# A search among crystals of three elements for a given effective hole mass

The goal was to identify which of 9 crystals of three elements has an effective hole mass of 2.22 mₑ to within 0.06 mₑ. For this purpose, the effective hole mass was calculated with r2SCAN+D3(BJ) in GPAW, one candidate after another. Prior to these calculations, the crystal structures were relaxed with PBE.

Earlier calculations provide the band gap for each candidate, and these values are collected in the following table.

| candidate | band gap (eV) |
|---|---|
| Na2HCl (R-3m) | 4.54 |
| Al2CS (R3m) | 1.26 |
| Ga6As5P (Cm) | 0.89 |
| K6HgTe4 (P6_3mc) | 1.67 |
| K2CuAs (Cmcm) | 1.39 |
| GaBiO3 (R-3c) | 2.79 |
| GaBP2 (R3m) | 0.71 |
| Ga2AsP (P3m1) | 1.09 |
| Al3AsP2 (Pmn2_1) | 1.64 |

The choice of candidates was guided by earlier results for crystals of three elements, in which a larger band gap mostly goes together with a larger effective hole mass. We began with Al2CS, for which the calculation yields 0.50 mₑ. This is below the target, so we turned to a crystal with a larger band gap, namely Na2HCl (4.54 eV), which gives 2.18 mₑ. The crystal thus meets the target of 2.22 mₑ within the tolerance and is the one the search was aimed at.